# Finding the biaxial strain in the (010) plane that gives Ti3WSi4 (Pmm2) the wanted volume per atom

At what biaxial strain in the (010) plane does Ti3WSi4 (Pmm2) reach a volume per atom of 14.35 Å³, within 0.02 Å³? To find out, I run calculations with PBEsol in ABINIT. The setup allows runs at -1, -0.5, 0, +0.5 and +1 %, with no settings in between or beyond these.

The run at -0.5 % comes out at 14.43 Å³. So far the result is too high. It is known that stretching a crystal usually gives it more volume. That points to -1 % as the next setting, and it gives 14.34 Å³. This meets the target of 14.35 Å³ within the tolerance, which ends the search. Between the runs, an interpolation puts the exact value of 14.35 Å³ at about -0.944 %.